**Finding the biaxial strain in the (11-20) plane for a set volume per atom in GaSe (P-6m2)**

The task is to find the biaxial strain in the (11-20) plane that brings the volume per atom of GaSe (P-6m2) to 24.59 Å³, within 0.08 Å³. Each run uses HSE06+D3 in VASP. Runs are possible at -2, -1, 0, +1 and +2 % only.

Starting at −2 %, the calculation gives 24.20 Å³. So far the result is too low, and stretching a crystal usually gives it more volume. The next run therefore uses 0 % and yields 25.05 Å³. A straight line through the last two runs reaches the target at about −1.1 %. The nearest available setting is −1 %, and it gives 24.59 Å³. This meets the target of 24.59 Å³ within the tolerance, so no further run follows.